The aim is to find the biaxial strain in the (0001) plane at which Be2AlGaIr4 (R-3m) has a strain normal to the plane of -1.36 %, to within 0.20 %. Calculations were performed with PET-OMat-S using UPET 0.3.1. The search is restricted to the computed settings, namely -1.6, -0.8, +0.8 and +1.6 %.

The run at -0.8 %, the first of the series, gives 0.78 %. As a crystal that is stretched in a plane usually gets thinner across it, and the value obtained so far was too high, the search continued with +1.6 %. The result was -1.37 %.

This is within the tolerance, and the search ends here. Between the calculated points, the value of -1.36 % itself corresponds to approximately +1.589 %.